### The pressure at which Rb2KNb3O9 (P3m1) reaches a target mean nearest-neighbour distance

Which pressure gives Rb2KNb3O9 (P3m1) a mean nearest-neighbour distance of 2.109 Å, within 0.001 Å? We address this with PET-OMat-S+D3(BJ) calculations in UPET. Calculations are available only at 0, 3, 6 and 12 GPa.

The initial setting is 6 GPa. It yields 2.100 Å. This value is too low. One run does not show the direction, so we try 0 GPa. It gives 2.093 Å. A linear estimate from the last two runs points to about 13.7 GPa. We run the closest available setting, 12 GPa. This yields 2.108 Å. This agrees with the target within the tolerance, and the search ends.

The table below gives every run in chronological order.

| pressure (GPa) | mean nearest-neighbour distance (Å) |
|---|---|
| 6 | 2.100 |
| 0 | 2.093 |
| 12 | 2.108 |